At which share of Sc replaced by In does the density of ScN (rock salt) come to 4.4 g/cm³, within 0.2 g/cm³? Calculations with r2SCAN in VASP 6.6.1 answer this. The data set covers 0, 25, 50, 75 and 100 % and no intermediate settings.

At 50 %, the starting run gives 6.4 g/cm³.

At this point the value is too high. To find out which way to go, a run at 0 % is added, and it gives 4.3 g/cm³. With the target of 4.4 g/cm³ met within the tolerance, the search ends.